Searching point defects in crystals that contain gallium for a wanted maximum gap near the Fermi level

I am searching 12 point defects in crystals that contain gallium for a maximum gap near the Fermi level of 0.70 eV, within 0.08 eV, calculating one candidate at a time with PBE in the unnamed code. Earlier calculations give the following distances to the site's neighbours for the candidates:

```
candidate    crystal structure                                                                defect  mean distance to neighbours (Å)
Al2Ga3In3N8                 Cm                                            Pb-doped, cell of 32 atoms                           2.2641
GaCuSeS                     Cc   I-doped, +0.75% biaxial strain in the (001) plane, cell of 32 atoms                           2.7678
AlGaIn2N4                   Pm                                            As-doped, cell of 32 atoms                           2.4338
GaIn3O6                     R3                                            Cl-doped, cell of 40 atoms                           2.4964
AlGa4In3P8                  Pm                                            Zn-doped, cell of 32 atoms                           2.3967
YAlGaN3                     Cm                                            Sn-doped, cell of 36 atoms                           2.0824
AlGaCu2O4                P-3m1                                            Hg-doped, cell of 32 atoms                           2.1820
Al3GaInAs5                 R3m                                            Sn-doped, cell of 40 atoms                           2.6608
GaAlAs2                 Pmn2_1                                            Ge-doped, cell of 32 atoms                           2.4612
AlGaB4N6                    Cm                                            Pb-doped, cell of 72 atoms                           2.1109
GaInP2                  Pmn2_1  Sn-doped, −2.25% biaxial strain in the (001) plane, cell of 32 atoms                           2.5730
AlGaGeO5                    Pc                                            Cd-doped, cell of 32 atoms                           2.2326
```

Among point defects in crystals that contain gallium, a larger distance to the site's neighbours has mostly gone with a smaller maximum gap near the Fermi level in earlier results, so I let that guide the choice. Starting with Zn-doped AlGa4In3P8, I get a maximum gap near the Fermi level of 1.04 eV. Above target. Next candidate: Cl-doped GaIn3O6, distance to the site's neighbours 2.4964 Å, which is larger. It gives 0.92 eV. By a straight line through the last two points, the target lies at a distance to the site's neighbours of about 2.6792 Å. Of the candidates left, Sn-doped Al3GaInAs5 is closest with 2.6608 Å. It gives 0.40 eV. The linear estimate from the last two results is a distance to the site's neighbours of about 2.5660 Å. The closest remaining candidate is Sn-doped GaInP2, at 2.5730 Å, which gives 0.65 eV. That matches 0.70 eV within tolerance, so I have my crystal.